Here the goal is an ionisation energy of 5.505 eV, to within 0.040 eV, among 13 films that contain tellurium. I did the calculations one by one with PBEsol in GPAW.

Here is the band gap for each candidate, taken from earlier calculations:

| candidate | crystal structure | film | band gap (eV) |
|---|---|---|---|
| Cd2TeS(11-20) | P3m1 | 6.5 Å | 1.765 |
| Bi3SbTe3S3(010) | Cm | 6.3 Å | 0.815 |
| Hg6Te5Se(010) | Cm | 6.8 Å | 0.754 |
| MgHg2Te3(100) | I-4m2 | 4.6 Å | 1.523 |
| Mg3Te2S(11-20) | P-3m1 | 10.0 Å | 0.509 |
| MgTe3(100) | P-42_1m | 3.9 Å | 0.911 |
| Cd3Te2Se(100) | I-4m2 | 6.7 Å | 1.337 |
| CaTe(001) | rock salt | 12.6 Å | 1.602 |
| Pb4TeSe3(100) | C2/m | 7.1 Å | 0.228 |
| Pb5TeSe4(100) | C2/m | 12.6 Å | 0.622 |
| GaAgTe2(110) | I-42d | 4.5 Å | 1.832 |
| Ge2TeSe(11-20) | R3m | 6.1 Å | 0.453 |
| GeTe(001) | rock salt | 4.3 Å | 0.341 |

Among films that contain tellurium, a larger band gap has mostly gone with a higher ionisation energy in earlier results. I relied on that when picking candidates.

1. The first run, on Pb5TeSe4(100), gives 4.613 eV.
2. That is too low. The next candidate has a larger band gap. It is GaAgTe2(110), at 1.832 eV, and it gives 5.506 eV.

That matches 5.505 eV, so this is the crystal I was after, found in two runs.